We search among 13 crystals that contain bismuth for one with a Young's modulus of 54 GPa. A difference of 2 GPa is allowed. Each candidate is calculated in turn with SevenNet-l3i5+D3(BJ) in SevenNet. We already have the mean nearest-neighbour distance for all candidates from earlier calculations. They are listed below.

```json
[
  {"candidate": "Mg3Bi2 (P-3m1)", "mean nearest-neighbour distance (Å)": 2.95},
  {"candidate": "Sr2Ca2BiSbO (I4mm)", "mean nearest-neighbour distance (Å)": 2.77},
  {"candidate": "Al2GaBi3 (Imm2)", "mean nearest-neighbour distance (Å)": 2.76},
  {"candidate": "NaTi2BiO6 (P4mm)", "mean nearest-neighbour distance (Å)": 1.96},
  {"candidate": "MnBi2Te2Se2 (R-3m)", "mean nearest-neighbour distance (Å)": 2.90},
  {"candidate": "Bi4SeS5 (Pm)", "mean nearest-neighbour distance (Å)": 2.78},
  {"candidate": "BiSb3Te4SeS (Cm)", "mean nearest-neighbour distance (Å)": 2.95},
  {"candidate": "TaNbBi2O8 (P2/c)", "mean nearest-neighbour distance (Å)": 1.95},
  {"candidate": "Bi2O3 (Fd-3m)", "mean nearest-neighbour distance (Å)": 2.15},
  {"candidate": "BiSb3Te2Se4 (Pm)", "mean nearest-neighbour distance (Å)": 2.86},
  {"candidate": "Bi2Te2O (C2/m)", "mean nearest-neighbour distance (Å)": 2.84},
  {"candidate": "LiBiSCl2 (Cmcm)", "mean nearest-neighbour distance (Å)": 2.53},
  {"candidate": "BiSbTe2Se (R3m)", "mean nearest-neighbour distance (Å)": 3.02}
]
```

For crystals that contain bismuth, earlier results link mean nearest-neighbour distance and Young's modulus. Where the mean nearest-neighbour distance is larger, the Young's modulus is mostly lower. This helps us pick candidates.

The search begins with Mg3Bi2, which gives 28 GPa. The value is below the target. Next comes LiBiSCl2, whose mean nearest-neighbour distance is smaller at 2.53 Å. The result is 44 GPa. Linear estimate puts the mean nearest-neighbour distance at about 2.27 Å, so Bi2O3 (2.15 Å) is next. It gives 52 GPa. It is within the tolerance, so the search ends with this crystal.